Which of 10 crystals that contain silicon has a minimum direct gap of 6.766 eV within 0.200 eV is determined by r2SCAN+SOC calculations in the unnamed plane-wave code, one candidate at a time. The table lists the volume per atom of the candidates, taken from earlier calculations.

<table>
<tr><th>candidate</th><th>structure</th><th>volume per atom (Å³)</th></tr>
<tr><td>Ca3SiTe</td><td>P-6m2</td><td>30.275</td></tr>
<tr><td>CdAg2SiTe4</td><td>I-42m</td><td>31.591</td></tr>
<tr><td>SiO2</td><td>Pbca</td><td>8.033</td></tr>
<tr><td>Si5GeC6</td><td>P3m1</td><td>10.590</td></tr>
<tr><td>Si4Sn</td><td>C2/m</td><td>22.656</td></tr>
<tr><td>SiO2</td><td>P4_12_12</td><td>14.340</td></tr>
<tr><td>TiSi2O6</td><td>C222</td><td>15.569</td></tr>
<tr><td>Ti3SiC4</td><td>P-43m</td><td>12.436</td></tr>
<tr><td>Si5SnC6</td><td>P3m1</td><td>11.232</td></tr>
<tr><td>Si11Ge</td><td>P3m1</td><td>20.352</td></tr>
</table>

Among crystals that contain silicon, a larger volume per atom has mostly gone with a smaller minimum direct gap in earlier results. The search uses this as a guide.

1. The first candidate is Si5SnC6, with a minimum direct gap of 2.948 eV.
2. This is too low, so a crystal with a smaller volume per atom is next: SiO2 (Pbca), at 8.033 Å³. It gives 6.874 eV.

The result meets the target of 6.766 eV within tolerance, and the search ends with this crystal after two runs.